**Determination of the strain along [010] under uniaxial stress at which HfTi2SiO8 (Pm) attains a given mean nearest-neighbour distance**

Calculations with PBEsol in VASP 6.6.1 are used to determine the strain along [010] under uniaxial stress at which the mean nearest-neighbour distance of HfTi2SiO8 (Pm) equals 1.884 Å, within 0.001 Å. Only a limited set of settings is available for the calculations, namely -1.5, 0, +1.5 and +3 %.

The search is begun at 0 %, where 1.889 Å is found. It is known that stretching a crystal usually moves its atoms apart. With the current value too high, the setting is therefore moved to -1.5 %, and 1.884 Å is obtained. The result agrees with the target within the tolerance, so the search is stopped after two runs.